We look for the share of P replaced by As that brings the mean nearest-neighbour distance of NaPH6 (R-3m) to 1.659 Å within 0.006 Å, using PBE in GPAW 26.7.0. Only 0, 33.3, 66.7 and 100 % are available as settings for the runs.

A first run at 66.7 % returns 1.699 Å. This exceeds the target, and one point cannot tell the direction. A second run at 100 % gives 1.742 Å.

The linear estimate from the last two runs points to about 36 %. We run at 33.3 %, the closest available setting, and obtain 1.658 Å. That is close enough to the target 1.659 Å, and the search ends. It takes three runs in total.